The question was at which pressure the volume per atom of Ti2SN2 (Cmc2_1) would reach 16.10 Å³, within 0.20 Å³, and we answered it with PBEsol calculations in Quantum ESPRESSO. Only the settings 0, 2, 4 and 8 GPa are admissible for the calculations.

At 8 GPa, the starting point, the calculation gave 14.07 Å³.

At this point the value was too low. We knew that pressure lowers the volume per atom, so we moved to 4 GPa, which gave 16.00 Å³. This was close enough to 16.10 Å³, so no further runs were needed.